At which pressure does the minimum direct gap of InSe (R3m) come to 1.21 eV, within 0.02 eV? Calculations with HSE06@PBE in GPAW 26.7.0 answer the question. The calculations start from structures already relaxed with PBE+D3(BJ). A run is possible at 0, 1.5, 3 and 4.5 GPa, and at no setting in between or beyond.

A first run at 0 GPa returns 0.85 eV. The search opens at the extreme setting, and the result falls short of the target. Settings on one side are all that is left, and the next run, at 3 GPa, yields 1.06 eV. The last two runs, joined by a straight line, point to about 5.1 GPa. The closest available setting, 4.5 GPa, gives 1.20 eV. That matches the target of 1.21 eV within the tolerance, and the search ends after three runs.

The table below lists every run described above, in the order we made them.

\begin{tabular}{lr}
\hline
pressure (GPa) & minimum direct gap (eV) \\
\hline
0 & 0.85 \\
3 & 1.06 \\
4.5 & 1.20 \\
\hline
\end{tabular}